# Searching among crystals of two elements for a target maximum zone-centre phonon frequency without LO shift

We search 12 crystals of two elements for one with a maximum zone-centre phonon frequency without LO shift of 352.37 cm⁻¹ to within 20.00 cm⁻¹. Candidates are calculated one after another using PBEsol in VASP. The mean atomic mass of each candidate is already known and is listed below.

```
candidate	mean atomic mass (u)
ScAl (CsCl type)	35.97
Ga2O3 (R-3c)	37.49
SrPt2 (cubic Laves)	159.26
RuGe (CsCl type)	86.85
NiS (R3m)	45.38
RbN2 (I4/mmm)	37.83
NbP (rock salt)	61.94
LiAg2 (CdI2 type)	74.23
FeNi (CsCl type)	57.27
CaTl3 (Cu3Au type)	163.30
RbSe2 (I4/mmm)	81.14
PtGe (wurtzite)	133.86
```

Earlier results for crystals of two elements show a tendency for the maximum zone-centre phonon frequency without LO shift to be lower when the mean atomic mass is higher. This is used to guide the selection.

The first candidate is RuGe, with a maximum zone-centre phonon frequency without LO shift of 170.72 cm⁻¹. Because this is too low, the search moves to LiAg2, a crystal with a lower mean atomic mass of 74.23 u. Its result is 360.66 cm⁻¹. With this result, the crystal sought has been found, after two runs in total.